There are 13 crystals that contain germanium to choose from. The target is a minimum direct gap of 2.56 eV, with a tolerance of 0.10 eV. The candidates are calculated one after another with PBE in VASP 6.6.1.

Earlier calculations provide the mean nearest-neighbour distance of all candidates. These values are listed below.

```
candidate           structure  mean nearest-neighbour distance (Å)
HfSiGe2N4O2                P1                               1.7675
GeO2                   C222_1                               1.7526
Ge2TeSe                  R-3m                               2.8887
SiGe4SnN8                C2/m                               1.9446
CsGeBr3      cubic perovskite                               3.0446
Zn5GeO6                  P3m1                               2.0138
HfTi2GeO8                P2/m                               1.9623
Ge4Te2SeS                P2/m                               2.8412
SiGeO4                 Pmn2_1                               1.8280
LaYGeO4                  I4mm                               2.1454
Si2GeSnO8                 R3m                               1.6508
Ge3PbSe3S                 R3m                               2.7398
HfGe5N8                   I-4                               1.8735
```

The choice of candidate follows earlier results. For crystals that contain germanium, the minimum direct gap mostly falls as the mean nearest-neighbour distance rises.

First, Si2GeSnO8 is calculated. The result is 3.00 eV. Since the value is too high, the search moves to a larger mean nearest-neighbour distance. The next candidate is HfGe5N8, with 1.8735 Å. It gives 1.25 eV. A straight line through the last two results puts the target at a mean nearest-neighbour distance of about 1.7068 Å. Of the remaining candidates, GeO2 comes nearest, with 1.7526 Å. It gives 3.26 eV. I drew a straight line through the last two results. It meets the target at a mean nearest-neighbour distance of roughly 1.7947 Å. HfSiGe2N4O2 is nearest to this, with 1.7675 Å, and gives 2.87 eV. This result is too high. So the next candidate should have a larger mean nearest-neighbour distance. I chose SiGeO4, with a mean nearest-neighbour distance of 1.8280 Å. It gives 2.56 eV. The target of 2.56 eV is met within the tolerance. The search over crystals took five runs.